At which pressure does the minimum direct gap of MgBe2N2 (P-3m1) reach 7.10 eV, within 0.01 eV? Calculations with G0W0@PBEsol in VASP are used to find it. The crystal structures had been relaxed beforehand with PBEsol. The choice of setting is restricted to 0, 1.5, 3 and 4.5 GPa.

At 0 GPa, the result is 6.82 eV.

Because the first run sat at the edge of the range and its value was too low, the search can only move in one direction. 1.5 GPa is next and yields 6.92 eV.

The last two results, joined by a straight line, reach the target at about 4.2 GPa. At 4.5 GPa, the nearest available setting, the result is 7.11 eV.

That meets the target of 7.10 eV. Search complete.